Using HSE06@PBE in GPAW 26.7.0, calculate the electron affinity of 12 films that contain aluminium one by one until one comes to 2.565 eV within 0.070 eV. Structures were relaxed beforehand with PBEsol. Band gap for each candidate, from earlier calculations:

```
candidate	crystal structure	film	band gap (eV)
Al3Ga2P4N(010)	Cm	7.4 Å	2.26
Al6SbAs3P2(10-10)	P31m	18.1 Å	2.10
Al2GaP3(100)	Imm2	7.7 Å	2.09
AlGaAsP(010)	Pmc2_1	6.8 Å	1.89
GaAlP2(110)	I-42d	9.6 Å	1.66
NbAlO4(100)	C2/m	5.8 Å	5.80
AlBN2(010)	Cm	5.4 Å	3.34
AlIn2N3(010)	Imm2	10.2 Å	1.64
Al5InO9(0001)	–	13 Å, In at the surface	3.61
Al2In3As2P3(010)	Cm	8.2 Å	1.96
Al5B2N7(110)	–	11 Å, B at the surface	2.55
GaAlSb2(11-20)	R3m	13.0 Å	1.09
```

Past results for films that contain aluminium: where the band gap is larger, the electron affinity is mostly smaller. Choosing candidates on that basis.

Began with AlGaAsP(010) and got 3.668 eV. Too high, so next a crystal with a larger band gap: Al5InO9(0001) (band gap 3.61 eV), which gives 2.139 eV. Linear estimate from the last two results: target near a band gap of 3.13 eV. Closest remaining candidate is AlBN2(010) (3.34 eV). Result: 2.579 eV. Match found: this is the crystal that was looked for. Search closed.